# The lattice parameter a of NiPS3 (single layer) as a function of share of S replaced by Se

At which share of S replaced by Se does the lattice parameter a of NiPS3 (single layer) come to 6.133 Å, to within 0.020 Å? This question is addressed through PBE calculations carried out in the unnamed code. The available settings are limited to 0, 33.3, 66.7, 83.3 and 100 %, and calculations at intermediate values are not possible.

The initial run was made at 33.3 % and produced 5.963 Å.

This value is too low, and a single run does not show in which direction to proceed. A second run was therefore made at 83.3 %, giving 6.133 Å. This value agrees with the target of 6.133 Å within the tolerance, and the search ends here.